## Selecting crystals of two elements by their effective electron mass: a worked example

The question is which of 10 crystals of two elements reaches an effective electron mass of 0.673 mₑ, to within 0.010 mₑ. Each candidate is calculated separately with GLLB-SC, using GPAW. The crystal structures were relaxed beforehand with a different method, rev-vdW-DF2. Each candidate's band gap is known from earlier calculations. The values are:

| candidate | band gap (eV) |
|---|---|
| PbBr2 (R-3m) | 4.5 |
| BN (Fmm2) | 6.0 |
| Sn5O6 (P2_1/c) | 3.0 |
| GeC (P6_3/mmc) | 1.5 |
| GeO (Cmc2_1) | 3.2 |
| PbI2 (R-3m) | 3.7 |
| BAs (P-6m2) | 1.0 |
| BN (P6_3/mmc) | 6.3 |
| WS2 (R3m) | 1.5 |
| SnO (Cmc2_1) | 2.6 |

To decide which candidate to try, we use what is known about crystals of two elements. Earlier results show that those with a larger band gap mostly have a larger effective electron mass.

Candidate 1 is BAs, with a calculated effective electron mass of 0.365 mₑ. The result is below the target. The next choice is a crystal with a larger band gap: PbBr2, at 4.5 eV. It gives 0.529 mₑ. This is too low, so the next candidate should have a larger band gap. We take BN (P6_3/mmc), whose band gap is 6.3 eV. It gives 0.672 mₑ. The result for BN (P6_3/mmc), 0.672 mₑ, meets the target. In total, three runs were made.